This search addresses the share of Au replaced by Cu at which Au5Sn (R32) attains a lattice parameter c of 13.236 Å (tolerance 0.010 Å), using UPET at the PET-OMAD-S level. Only the settings 0, 60, 80 and 100 % were accessible to the calculations.

The search is started at 100 %, where 12.798 Å is obtained.
The value from the first run at an extreme setting was found to be too low, which left settings on one side only. 60 % was taken next and gave 13.266 Å.
Since the target lies between the results at 60 % and 100 %, a run at 80 % is performed next, yielding 13.233 Å.
With this value, the target of 13.236 Å is reached within the tolerance after three runs, and the search was stopped.